Which of the films with (10-10) faces has the required density of states near the Fermi level

Target: a density of states near the Fermi level of 0.9 states/eV per atom, within 0.1 states/eV per atom. Candidates: 12 films with (10-10) faces. Method: LDA in the unnamed code, one crystal per run. Previous calculations provide the mean nearest-neighbour distance for every candidate:

\begin{tabular}{lrrr}
\hline
candidate & crystal structure & film & mean nearest-neighbour distance (Å) \\
\hline
TaN(10-10) & P-62m & 7.4 Å & 2.06 \\
Ti(10-10) & – & 13 Å, Ti at the surface & 2.63 \\
CoRe3(10-10) & P6\_3/mmc & 9.2 Å & 2.57 \\
TaGeC2(10-10) & P6\_3mc & 8.4 Å & 1.96 \\
Ti4Nb(10-10) & – & 13 Å, Nb at the surface & 2.66 \\
Cd3NiO4(10-10) & – & 12 Å, Ni at the surface & 2.02 \\
Pd2Si(10-10) & P-62m & 22.2 Å & 2.41 \\
NbSiC2(10-10) & P6\_3mc & 13.7 Å & 1.91 \\
MnNiS2(10-10) & R-3m & 3.8 Å & 2.11 \\
CoRe2W(10-10) & – & 9 Å, W at the surface & 2.58 \\
TiS(10-10) & NiAs type & 5.5 Å & 2.37 \\
WMo2(10-10) & CdI2 type & 11.5 Å & 2.59 \\
\hline
\end{tabular}

We rely on a trend seen earlier for films with (10-10) faces: where the mean nearest-neighbour distance is larger, the density of states near the Fermi level is mostly higher as well. This helps decide which candidate comes next.

1. The first candidate is Ti4Nb(10-10), and its density of states near the Fermi level comes out at 1.4 states/eV per atom.
2. To bring the value down toward the target, we try a smaller mean nearest-neighbour distance. Pd2Si(10-10), at 2.41 Å, gives 0.2 states/eV per atom.
3. The last two results, joined by a straight line, indicate a mean nearest-neighbour distance of about 2.56 Å. The next candidate is therefore CoRe3(10-10), whose mean nearest-neighbour distance of 2.57 Å is closest, and the calculation gives 0.9 states/eV per atom.

This crystal falls within the tolerance of the target, so the search ends with it.